Locating a target maximum zone-centre phonon frequency without LO shift within crystals that contain scandium

The search concerns which of 9 crystals that contain scandium has a maximum zone-centre phonon frequency without LO shift of 570.5 cm⁻¹ to within 10.0 cm⁻¹. Candidates are evaluated one by one using PBE in VASP 6.6.1.

Earlier calculations provide the mean nearest-neighbour distance of every candidate, and these values are collected below.

| candidate | structure | mean nearest-neighbour distance (Å) |
|---|---|---|
| ScAlBi2O6 | P-6m2 | 2.0650 |
| Sc3GaC | Pm-3m | 2.4272 |
| Sc3GaSi | Pm-3m | 2.6909 |
| MgSc2SiO6 | P-6m2 | 1.8897 |
| ScInO3 | R3c | 2.0949 |
| ScRu | CsCl type | 2.7827 |
| ScInAsN | P3m1 | 2.3053 |
| YScAlN3 | I4mm | 2.0689 |
| YSc2N3 | P-3m1 | 2.3110 |

Among crystals that contain scandium, a lower maximum zone-centre phonon frequency without LO shift has mostly been found together with a larger mean nearest-neighbour distance in earlier work. The selection is guided accordingly. Calculation of the first candidate, YScAlN3, gives 744.1 cm⁻¹. As the result is too high, ScInAsN is calculated next, its mean nearest-neighbour distance of 2.3053 Å being larger. It yields 453.1 cm⁻¹. Since this result is too low, a crystal with a smaller mean nearest-neighbour distance is selected next: ScInO3, with 2.0949 Å, which gives 611.6 cm⁻¹. The wanted crystal could not be located among the candidates examined. It is inferred from the results and the governing rule that its mean nearest-neighbour distance lies between 2.0949 Å and 2.3053 Å, a range in which no untried candidate is found. Across the three runs performed, the closest value, 611.6 cm⁻¹, was computed for ScInO3.